The question is at which share of S replaced by Te the Poisson's ratio of Li3NbS4 (P-43m) reaches 0.338, within 0.004. Calculations with PBEsol in VASP 6.6.1 provide the answer. Calculations are available only at 0, 25, 50, 75 and 100 %, so the search is confined to these settings.

The value obtained at 50 %, the starting point, is 0.284. The value is too low, but the direction of the required change is not yet known. A calculation at 100 % gives 0.337. This lies within the tolerance, and the search ended there.